## Point defects in crystals that contain beryllium and the search for a wanted maximum gap near the Fermi level

Which of 8 point defects in crystals that contain beryllium has a maximum gap near the Fermi level of 7.8 eV, within 0.1 eV? We calculate the maximum gap near the Fermi level with PBE in the unnamed code, one candidate at a time. The starting point is the change in volume per atom of each candidate, which earlier calculations supply as follows.

| candidate | crystal structure | defect | change in volume (%) |
|---|---|---|---|
| Be2Al3GaO8 | Pm | Cd-doped, cell of 42 atoms | 3.17 |
| BeCdSn2P4 | I-4 | In-doped, cell of 32 atoms | -0.16 |
| Ca2Be4As3P | Cm | Si-doped, cell of 50 atoms | -0.19 |
| MgBe3O4 | I-42m | Cu-doped, cell of 64 atoms | -0.08 |
| BeCdTeSe | P3m1 | I-doped, cell of 36 atoms | 2.12 |
| BaBe3O4 | P-62c | N-doped, cell of 64 atoms | 0.37 |
| Zn3Be2Te3Se2 | R3m | P-doped, cell of 30 atoms | -3.24 |
| BeF2 | P3_121 | 11.1% Li | 8.46 |

Among point defects in crystals that contain beryllium, a larger change in volume per atom mostly goes with a larger maximum gap near the Fermi level, as earlier results show. The search uses this relation to choose its candidates.

We begin with N-doped BaBe3O4, which gives 3.3 eV. The value lies below the target. We therefore choose BeF2 with 11.1% Li, with a larger change in volume per atom of 8.46 %, and obtain 7.8 eV. This is the crystal the search looks for, and the search ends after two runs.